**Which strain along [001] under uniaxial stress gives Zn3HgTeS3 (Cm) the desired volume per atom**

We ask at which strain along [001] under uniaxial stress the volume per atom of Zn3HgTeS3 (Cm) reaches 22.985 Å³, within 0.010 Å³. Stillinger-Weber calculations in LAMMPS answer this. Calculations are available only at -1.5, -0.75, 0, +0.75 and +1.5 %.

The search begins at 0 %, with a result of 23.077 Å³. So far the value is too high. The next setting is -0.75 %, chosen because stretching a crystal usually gives it more volume. It gives 23.015 Å³.

The last step went the right way but not far enough. The next run, at -1.5 %, gives 22.953 Å³. No setting meets the tolerance. The target of 22.985 Å³ lies between the results for -1.5 % and -0.75 %, two neighbouring settings. The closer one is -0.75 %, with 23.015 Å³. A straight line between the two results reaches the target near -1.11 %.